Among 13 single layers, one with an ionisation energy of 6.71 eV is sought, within 0.08 eV. The ionisation energy comes from HSE03 runs in VASP, one candidate after the other. The crystal structures were relaxed beforehand with PBE+D3(BJ). Earlier calculations give the band gap of each candidate:

<table>
<tr><th>candidate</th><th>band gap (eV)</th></tr>
<tr><td>InSe</td><td>2.3</td></tr>
<tr><td>Al2SeS</td><td>2.7</td></tr>
<tr><td>CdCl2</td><td>5.1</td></tr>
<tr><td>WSe2</td><td>2.0</td></tr>
<tr><td>Bi3SbTe6</td><td>1.2</td></tr>
<tr><td>Y2Se3</td><td>2.6</td></tr>
<tr><td>BiSbTe3</td><td>1.1</td></tr>
<tr><td>GaInSeS</td><td>2.1</td></tr>
<tr><td>MnBi2Te4</td><td>1.3</td></tr>
<tr><td>GeSnSe2S2</td><td>0.7</td></tr>
<tr><td>Sb2S3</td><td>1.8</td></tr>
<tr><td>Hf2TiSnS8</td><td>1.3</td></tr>
<tr><td>PtS2</td><td>2.5</td></tr>
</table>

Among single layers, a larger band gap has mostly gone with a higher ionisation energy in earlier results. The choice follows this trend. The search starts with InSe, which gives 6.40 eV. That is too low, so the next candidate has a larger band gap: Al2SeS, at 2.7 eV. It gives 6.48 eV. The result falls short of the target, so a crystal with a larger band gap follows. CdCl2, with 5.1 eV, gives 8.78 eV. The search stops here. Judging by the results and the rule that guided the search, a crystal with 6.71 eV should have a band gap from 2.7 eV to 5.1 eV. No candidate still untried has a band gap in that window. The closest was Al2SeS, with 6.48 eV.